The question here is which of 14 crystals that contain lithium has a mean nearest-neighbour distance of 2.504 Å, to within 0.050 Å. I calculated the mean nearest-neighbour distance of the candidates one after another with PBE+D4, using CP2K 2026.2. For all candidates the mean atomic mass is available beforehand. I list it in the following table.

| candidate | structure | mean atomic mass (u) |
|---|---|---|
| LiCuBr2 | P-4m2 | 58 |
| LiAgCl3 | R3c | 44 |
| Li3PSe2S2 | Fmm2 | 34 |
| Li2AuAsTe4 | P-42m | 100 |
| CaLiAlAs2 | Pmmm | 45 |
| Li2Se | antifluorite | 31 |
| Li4CS6O | P31m | 21 |
| Li2MgAg3 | P-3m1 | 60 |
| Li2CO3 | C2/m | 12 |
| LiGaSeS | P3m1 | 47 |
| Li3PS4 | I-42m | 23 |
| LiBr | rock salt | 43 |
| Li2CO3 | C2/c | 12 |
| Li2S | antifluorite | 15 |

Within crystals that contain lithium, earlier calculations show that the mean nearest-neighbour distance mostly rises together with the mean atomic mass, such that a higher mean atomic mass means a larger mean nearest-neighbour distance. The search followed this trend. The first candidate was Li2CO3 (C2/c), for which I obtained a mean nearest-neighbour distance of 1.505 Å. The value falls short of the target. I therefore chose a candidate with a higher mean atomic mass, namely Li2MgAg3 (60 u), and obtained 2.732 Å. A linear estimate from the last two results places the target near a mean atomic mass of 51 u. The nearest remaining candidate is LiGaSeS, with 47 u, which gave 2.405 Å. The result lies below the target, which calls for a higher mean atomic mass. I took LiCuBr2, at 58 u, and its calculation gave 2.493 Å. With this result inside the tolerance, I identified this crystal as the one sought.